Electronic permittivity among crystals of space group I-4

The question was which of 14 crystals of space group I-4 had an electronic permittivity of 5.363, within 0.200. The electronic permittivity was calculated for one candidate at a time with r2SCAN in the unnamed code. Earlier calculations had given the band gap for each candidate, listed in the table below.

```
candidate,band gap (eV)
LiGaSiSe4,3.1
GaAg2BSe4,1.3
AlGaSe5,2.0
BeTeO4,3.5
MgZnGaAgS4,2.4
YScV2O8,2.9
GaAgSnS4,1.9
MgCdGe2P4,1.8
AlGaS5,2.3
HfSi4C5,2.1
Mg2GeSnP4,1.9
AlGaTe5,1.5
Ca2SiGeN4,4.3
GaAg2BS4,2.1
```

For crystals of space group I-4, earlier results indicated that the electronic permittivity was mostly lower where the band gap was larger. This rule guided the search.

The first candidate was AlGaS5, whose electronic permittivity came out as 7.422.

Since the value exceeded the target, the next candidate was YScV2O8, with a larger band gap of 2.9 eV. Its result was 5.059.

The value lay below the target, so MgZnGaAgS4, with a smaller band gap (2.4 eV), followed. It gave 5.263.

This was the crystal sought, and the search ended after three runs.